## WSe2 (P6_3/mmc): the biaxial strain in the (0001) plane required for a given density

What biaxial strain in the (0001) plane brings the density of WSe2 (P6_3/mmc) to 9.539 g/cm³, within 0.010 g/cm³? This was settled by calculations with LDA, using the unnamed code. Calculations are restricted to the settings -1, -0.5, 0, +0.5 and +1 %, and no others can be run.

The first run, at 0 %, gave 9.679 g/cm³.

The run so far gave a value that is too high, and stretching a crystal usually lowers its density. This points towards +0.5 %, which was run next and gave 9.605 g/cm³.

A straight line through the last two results gives about +0.95 % for the target. The nearest available setting is +1 %, which gave 9.533 g/cm³.

With this result the target of 9.539 g/cm³ is reached within the tolerance, and the search was ended after three runs.